### The biaxial strain in the (010) plane at which SnSiO4 (Cmmm) reaches a target strain normal to the plane

This section looks at the strain normal to the plane of SnSiO4 (Cmmm). We look for the biaxial strain in the (010) plane where it equals 0.375 %, within 0.040 %. All runs use rigid-ion Morse in LAMMPS 22 Jul 2025. Only the following settings are possible for the runs: -1, -0.5, +0.5 and +1 %.

We start at +0.5 %. The result is -0.177 %. The result was too low, so the setting had to change. From physics, a crystal that is stretched in a plane usually gets thinner across it. This points to -0.5 %, which gave 0.179 %. We draw a straight line through the last two results. It meets the target at about -1.05 %. So we run at -1 %, the closest available setting, and get 0.367 %. So the target of 0.375 % is met within the tolerance. It took three runs.